# Matching a wanted uniaxial stress in Li2TaCo3O8 (R-3m) by changing the strain along [0001] under uniaxial stress

At what strain along [0001] under uniaxial stress does Li2TaCo3O8 (R-3m) reach a uniaxial stress of −2.1 GPa, to within 0.4 GPa? I run PBEsol calculations in VASP to answer that. Keep in mind that the setup allows -2, -1, +1 and +2 % and nothing else.

At +2 %, the first run comes out at 4.0 GPa. So far the value comes out too high. I choose +1 % next because more stretching needs more tensile stress, and it gives 2.0 GPa.

The linear estimate from the last two runs puts the target at about −1.0 %. At −1 %, the closest setting I can use, the value is −2.0 GPa. This lies within the tolerance, so I stop the search.